### Finding a crystal of the desired Fermi velocity among crystals that contain niobium

In this section, 10 crystals that contain niobium were searched for one with a Fermi velocity of 2.07 ×10⁵ m/s to within 0.10 ×10⁵ m/s. The runs were made one after another with WC in Quantum ESPRESSO 7.5. All structures used here had first been relaxed with PBE. The mean atomic mass of each candidate was already known and is listed in the following table.

| candidate | structure | mean atomic mass (u) |
|---|---|---|
| NbAs | WC type | 83.9 |
| NbP | WC type | 61.9 |
| NbC | WC type | 52.5 |
| TaNbN2 | P3m1 | 75.5 |
| TaNbP2 | P3m1 | 84.0 |
| NbAlNiCu | P4mm | 60.5 |
| NbMn | Cmmm | 73.9 |
| NbN | rock salt | 53.5 |
| ZrNbCN | R3m | 52.5 |
| TiNbCu2 | Pmm2 | 67.0 |

In choosing among the candidates, use was made of earlier results for crystals that contain niobium: those with a higher mean atomic mass had mostly shown a lower Fermi velocity. The first candidate was TaNbN2, whose Fermi velocity came out at 3.27 ×10⁵ m/s. The result exceeded the target, and a candidate with a higher mean atomic mass was chosen, NbAs at 83.9 u. This gave 3.30 ×10⁵ m/s. Against expectation, the result for NbAs lay further from the target, showing that the mean atomic mass was not all that counted. Further candidates followed. Since the result was too high, the search moved to TaNbP2, a crystal with a higher mean atomic mass of 84.0 u. Its value was 2.02 ×10⁵ m/s. This crystal was therefore the one sought, and the search ended after three runs.